Finding the thickness of a film with (110) faces that gives CdSiP2 (I-42d) a chosen mean nearest-neighbour distance

Our task is to find the thickness of a film with (110) faces for which the mean nearest-neighbour distance of CdSiP2 (I-42d) comes to 2.3006 Å, allowing a deviation of 0.0020 Å. The calculations are done with r2SCAN in the unnamed plane-wave code. Runs were not possible at arbitrary settings. We could use 6, 10, 14 and 18 Å and no others.

Our first calculation is at 18 Å. The result is 2.3130 Å.
We started at the edge of the range of settings. That result was too high, which left only the settings on one side as candidates. Of these, 14 Å came next, with a result of 2.3072 Å.
We are closer but not there yet. Continuing in the same direction to 10 Å, we find 2.2996 Å.
This meets the target within the tolerance, and the search stops here. All together, three runs were made.

Here are the same runs again as a table, in the order in which they were made.

| thickness (Å) | mean nearest-neighbour distance (Å) |
|---|---|
| 18 | 2.3130 |
| 14 | 2.3072 |
| 10 | 2.2996 |